The goal is a volume per atom of 12.47 Å³ for SiGe5N8 (Pm), with a tolerance of 0.01 Å³. We vary the strain along [010] under uniaxial stress and calculate each case with PBE in VASP. Only a fixed set of settings can be run: 0, +0.8, +1.6 and +2.4 %.

We start at 0 %. The result is 12.33 Å³. Here the result is too low. Since stretching a crystal usually gives it more volume, we can tell where to look rather than guess. The next run uses +1.6 %, and it yields 12.45 Å³. The last step went the right way but not far enough. The next run goes further, to +2.4 %, and gives 12.51 Å³. No setting gives a result within the tolerance. The target, 12.47 Å³, lies between the results for the neighbours +1.6 % and +2.4 %. The closer of these is +1.6 %, at 12.45 Å³. If we interpolate linearly, the target would be reached at about +1.87 %.